# A worked example: setting the minimum direct gap of SnO2 (rutile) through the thickness of a film with (101) faces

Here the aim is to adjust the thickness of a film with (101) faces until the minimum direct gap of SnO2 (rutile) comes within 0.010 eV of 0.804 eV. Each run is a calculation with PBEsol in the unnamed code. The calculations can be carried out only at the following settings: 5.3, 8, 10.7 and 13.3 Å.

A first calculation is made at 13.3 Å. The result is 0.758 eV. With the first run at an end of the range and its result too low, the remaining candidates lie on one side. 10.7 Å is run next and gives 0.773 eV.

Since the last step brought us closer without reaching the target, we continue in the same direction to 8 Å. The result is 0.808 eV. With 0.808 eV at 8 Å, the target has been met. We needed three runs altogether.